Finding the biaxial strain in the (100) plane that gives Si2GeN4 (Pm) a chosen in-plane stress

The task here is to find the biaxial strain in the (100) plane that brings the in-plane stress of Si2GeN4 (Pm) to 4.03 GPa, with a tolerance of 0.40 GPa. The answer comes from calculations with PET-OMat-S using UPET. Calculations are available only at the following settings: -1, -0.5, +0.5 and +1 %.

Our starting point is −1 %, which gives −4.17 GPa. The value so far is too low. Since more stretching needs more tensile stress, the next setting should lie on the side this indicates, so we try −0.5 %. It gives −2.07 GPa.

A linear estimate from the last two runs puts the target at about +0.95 %. The nearest setting we can use is +1 %, and it gives 3.91 GPa. The search therefore ends after three runs, since the result is within the tolerance.

The table below lists all of these runs in the order in which they were made.

```
strain (%),in-plane stress (GPa)
-1,-4.17
-0.5,-2.07
1,3.91
```